One of 17 crystals of space group P31m is wanted whose minimum direct gap is 2.480 eV within 0.100 eV. The minimum direct gap comes from HSE06@PBE runs in GPAW 26.7.0, one crystal per run. Before the property calculations, each structure was relaxed with PBEsol. The table gives the known mean atomic mass of every candidate.

```json
[
  {"candidate": "Al5InSb6", "mean atomic mass (u)": 82},
  {"candidate": "AlGa5Sb6", "mean atomic mass (u)": 92},
  {"candidate": "Al5InP6", "mean atomic mass (u)": 36},
  {"candidate": "Y3AlIn2N6", "mean atomic mass (u)": 51},
  {"candidate": "Mg2Zn3CdO6", "mean atomic mass (u)": 38},
  {"candidate": "Al2In3BN6", "mean atomic mass (u)": 41},
  {"candidate": "Cd3SeS2", "mean atomic mass (u)": 80},
  {"candidate": "Al3GaB2P6", "mean atomic mass (u)": 30},
  {"candidate": "Al3GaB2As6", "mean atomic mass (u)": 52},
  {"candidate": "MgZn5O6", "mean atomic mass (u)": 37},
  {"candidate": "Cd6TeSe3S2", "mean atomic mass (u)": 92},
  {"candidate": "SiGe5Sn3C9", "mean atomic mass (u)": 48},
  {"candidate": "Cs3As5O9", "mean atomic mass (u)": 54},
  {"candidate": "Rb3As5O9", "mean atomic mass (u)": 46},
  {"candidate": "Al5GaP6", "mean atomic mass (u)": 33},
  {"candidate": "Ga6PN5", "mean atomic mass (u)": 43},
  {"candidate": "Zn6Te3SeS2", "mean atomic mass (u)": 77}
]
```

The mean atomic mass serves as a guide here, since earlier results for crystals of space group P31m show that a higher mean atomic mass mostly comes with a smaller minimum direct gap.

First run: Cd3SeS2, giving 1.798 eV. Since that is too low, Zn6Te3SeS2, with a lower mean atomic mass of 77 u, is next. Result: 1.189 eV. With Zn6Te3SeS2 the result moved the wrong way, which shows that the mean atomic mass does not account for everything. Since that is too low, Y3AlIn2N6, with a lower mean atomic mass of 51 u, is next. Result: 2.023 eV. From the last two results, a linear estimate puts the target near a mean atomic mass of 37 u. The next candidate is therefore MgZn5O6, with 37 u. It gives 2.991 eV. A straight line through the last two results puts the target at a mean atomic mass of about 44 u. Nearest among the rest is Ga6PN5 (43 u), which gives 2.449 eV. It meets the target 2.480 eV, and the search ends with this crystal.